Progress report: shear strain between [100] and [001] and the mean nearest-neighbour distance of SiGe2Pb (P-4m2)

The aim of this search is the shear strain between [100] and [001] that brings the mean nearest-neighbour distance of SiGe2Pb (P-4m2) to 2.505 Å within 0.001 Å. All runs use PET-MAD-S 1.6 in UPET. Runs are possible only at 0, +1.5, +3 and +4.5 %, so the answer has to come from these settings.

My first calculation was at +1.5 %. The result is 2.513 Å.

That is too high, but from one run I cannot yet say which way the setting should change. A second run at +3 % gives 2.508 Å.

Drawing a straight line through the last two results, I estimate the target at roughly +3.9 %. I ran the closest available setting, +4.5 %, and got 2.503 Å.

No setting meets the tolerance. The target of 2.505 Å lies between the results for +3 % and +4.5 %, which are neighbours among the available settings, but neither result is close enough. The closer of the two is +4.5 %, at 2.503 Å. A straight line between the two results reaches the target at about +3.9 %.